At what strain along [001] under uniaxial stress does the density of BaSrHfTiO6 (Pmmm) reach 6.905 g/cm³, to within 0.005 g/cm³? We answer this with calculations using AM05+U in VASP. The runs are restricted to -3, -2, -1 and 0 %, and no other settings can be used.

A first run at -3 % yields 6.936 g/cm³.

Our value is too high. It is known that stretching a crystal usually lowers its density, so the search continues with -2 %. This gives 6.902 g/cm³.

This meets the target: at -2 %, the result is 6.902 g/cm³. The search took two runs.